### The share of Si replaced by Sb at which CaSi (Cmcm) attains a chosen distance to the site's neighbours

For CaSi (Cmcm), we searched for the share of Si replaced by Sb that brings the distance to the site's neighbours to 2.714 Å, allowing a deviation of 0.002 Å, using PBEsol as implemented in VASP. Runs are available at 0, 6.25, 12.5 and 25 % and at no other settings.

Our first calculation was done at 0 %. It yields 2.431 Å. Because the first run was already at a limit of the range and came out too low, the remaining choices all fall on one side. 12.5 % was next in line and produced 2.717 Å. The target lies between the results at 0 % and 12.5 %, so we ran next at 6.25 %, between the two. It gives 2.708 Å. Between 6.25 % and 12.5 %, two neighbouring settings, the result passes through 2.714 Å, yet neither run is within the tolerance. We therefore report 12.5 % as the closest, at 2.717 Å, and note that linear interpolation gives about 10.4 %.